Target: a lattice parameter a of 9.30 Å for Cs4ZnCl6 (Im-3m), within 0.03 Å. Variable: pressure. Method: PBEsol in Quantum ESPRESSO 7.5. The calculations can be done at 0, 1.5, 3 and 4.5 GPa and at no other setting.

The first run is at 0 GPa. It gives 9.59 Å. Because pressure usually shortens the lattice parameters and the current value is too high, the next setting to try is 1.5 GPa. This yields 9.28 Å. The target was 9.30 Å. This result is within the tolerance, so the search ends.